## Which of the crystals that contain platinum meets the elastic constant C33 requirement

We look for a crystal with an elastic constant C33 of 274.62 GPa, within 8.00 GPa, among 12 crystals that contain platinum. Candidates are calculated one at a time with SevenNet-l3i5, using SevenNet 0.13.0. For each candidate, the formation energy has been calculated before. These values are collected in the table below.

```json
[
  {"candidate": "MnPtGe", "structure": "P6_3/mmc", "formation energy (eV/atom)": -0.335},
  {"candidate": "CoCuPt", "structure": "P3m1", "formation energy (eV/atom)": 0.026},
  {"candidate": "Ni9PdPt2", "structure": "P4/mmm", "formation energy (eV/atom)": -0.054},
  {"candidate": "FePt5", "structure": "P-3m1", "formation energy (eV/atom)": 0.001},
  {"candidate": "Nb3AlPtW3", "structure": "R3", "formation energy (eV/atom)": -0.224},
  {"candidate": "Co2NiPtSi8", "structure": "R3m", "formation energy (eV/atom)": -0.463},
  {"candidate": "FeCoNi3Pt3", "structure": "P-4m2", "formation energy (eV/atom)": -0.114},
  {"candidate": "MnPd9Pt2", "structure": "P-3m1", "formation energy (eV/atom)": -0.089},
  {"candidate": "CoPtSi4", "structure": "R-3m", "formation energy (eV/atom)": -0.494},
  {"candidate": "MnPt", "structure": "P4/mmm", "formation energy (eV/atom)": -0.393},
  {"candidate": "Fe2Co3Pt3", "structure": "P4mm", "formation energy (eV/atom)": -0.140},
  {"candidate": "AuHg2PtGe2", "structure": "R-3m", "formation energy (eV/atom)": -0.079}
]
```

In earlier results for crystals that contain platinum, the formation energy and the elastic constant C33 mostly rise together, so that a higher formation energy tends to mean a higher elastic constant C33. The candidates are picked with this in mind. Starting with CoPtSi4, the calculated elastic constant C33 is 210.86 GPa. That is too low. A candidate with a higher formation energy is needed, so MnPtGe (−0.335 eV/atom) comes next and gives 100.12 GPa. Against expectation, MnPtGe lies further from the target. The formation energy alone does not decide the outcome, so the search goes on. Since the value is too low, the next choice is CoCuPt, with a higher formation energy of 0.026 eV/atom. The result is 363.55 GPa. A linear estimate puts the target at a formation energy of about −0.096 eV/atom. Of the remaining crystals, MnPd9Pt2 comes closest with −0.089 eV/atom, and its calculation gives 281.10 GPa. With this result, the search for a crystal near 274.62 GPa is complete.